The ionisation energy of films that contain aluminium: a screening study

The task is to find, among 10 films that contain aluminium, one with an ionisation energy of 6.001 eV, within 0.200 eV. Candidates are calculated one after another with HSE06@PBE in GPAW. All calculations start from structures previously relaxed with PBE. The band gap of each candidate is known from earlier calculations and is listed in the table below.

\begin{tabular}{lrrr}
\hline
candidate & crystal structure & film & band gap (eV) \\
\hline
Al10Ga5As9P6(100) & – & 10 Å, P at the surface & 1.56 \\
AlAs(110) & zinc blende & 6.1 Å & 0.95 \\
Al2InAs3(11-20) & P3m1 & 4.2 Å & 2.50 \\
AlPO4(001) & P2\_1 & 4.5 Å & 7.36 \\
Al2CS(11-20) & P3m1 & 3.5 Å & 2.70 \\
YAl6In2N9(11-20) & – & 10 Å, Y at the surface & 2.50 \\
Al2O3(10-11) & R-3c & 9.9 Å & 5.44 \\
Al2SbAs(11-20) & R3m & 8.5 Å & 1.50 \\
KAlF4(100) & I-4m2 & 18.3 Å & 8.28 \\
AlH3(010) & Pnnm & 3.7 Å & 4.42 \\
\hline
\end{tabular}

The choice is guided by earlier results for films that contain aluminium, in which a larger band gap mostly goes with a higher ionisation energy.

The search begins with Al2SbAs(11-20), for which the ionisation energy is 5.370 eV.

Because the last result is too low, the next choice is Al2InAs3(11-20), a crystal with a larger band gap (2.50 eV). It gives 5.862 eV.

With this result inside the tolerance, the search stops here, after two runs.